The aim here is to find the biaxial strain in the (001) plane at which the density of ScN (rock salt) reaches 4.095 g/cm³, to within 0.020 g/cm³. This was done with calculations using PBE in Quantum ESPRESSO. It should be said that runs could only be carried out at -3, -1.5, 0, +1.5 and +3 %, and no intermediate settings were considered.

At +1.5 %, the first calculation gives 4.176 g/cm³. It is known that stretching a crystal usually lowers its density. As the result up to this point was too high, this pointed towards +3 %, which gave 4.085 g/cm³. Since this is within the tolerance, the search stopped at this point, having taken two runs.